Selecting from crystals that contain tin by band gap

Which of 12 crystals that contain tin has a band gap of 1.6 eV, within 0.1 eV? We answer this one candidate at a time. Each calculation uses r2SCAN+rVV10 in VASP. The following table shows the mean atomic mass for each candidate. These values are known in advance.

| candidate | structure | mean atomic mass (u) |
|---|---|---|
| HfSnTe2Se2 | P3m1 | 118.39 |
| CdGe2SnO7 | C2 | 44.40 |
| SnPb | R-3m | 162.95 |
| HfSnO3 | R-3 | 69.04 |
| SnS | Pnma | 75.38 |
| Sn4TeS7 | R3m | 68.91 |
| BeSnAs2 | I-42d | 69.39 |
| SnO2 | P4_2/nmc | 50.24 |
| CdSnTe2 | P4mm | 121.58 |
| ZrSnO4 | P2_1/c | 45.66 |
| TaSn3SeS7 | P3m1 | 70.04 |
| PbSnS2 | P3m1 | 97.51 |

Earlier results for crystals that contain tin show a pattern. Those with a higher mean atomic mass mostly have a smaller band gap. This guides the choice.

PbSnS2 is calculated first. Its band gap is 0.9 eV. The value is too low. We choose SnS, whose mean atomic mass is lower, at 75.38 u. It returns 1.0 eV. Too low. The next candidate needs a lower mean atomic mass. We take SnO2, at 50.24 u. The result is 1.7 eV. This crystal is the one we were looking for. The search ends.